### Biaxial strain in the (110) plane required for a target volume per atom in Ba2TiSnO6 (P4/mmm)

The question was at which biaxial strain in the (110) plane the volume per atom of Ba2TiSnO6 (P4/mmm) reached 13.88 Å³, within 0.02 Å³. It was answered with PET-OMat-S calculations in UPET. Runs were available for -1, -0.5, 0, +0.5 and +1 %, and only for these.

The run at +1 % came first and yielded 14.11 Å³. +0.5 % was run next and gave 14.01 Å³. It lay on the side indicated by physics, since stretching a crystal usually gives it more volume and the value so far had been too high. The straight line through the last two points crossed the target at about -0.15 %. At 0 %, the nearest setting, the result was 13.91 Å³. Moving in the same direction, the next run was at -1 %, which gave 13.72 Å³. The target lay between the results at -1 % and 0 %, so -0.5 %, between them, was run next. It gave 13.82 Å³. Between the neighbouring settings -0.5 % and 0 %, the results bracketed the target of 13.88 Å³, yet neither lay within the tolerance. The nearer of the two was 0 %, at 13.91 Å³. Interpolating in a straight line gave about -0.17 % for the target.

The runs described above are listed below in the order in which they were carried out.

| strain (%) | volume per atom (Å³) |
|---|---|
| 1 | 14.11 |
| 0.5 | 14.01 |
| 0 | 13.91 |
| -1 | 13.72 |
| -0.5 | 13.82 |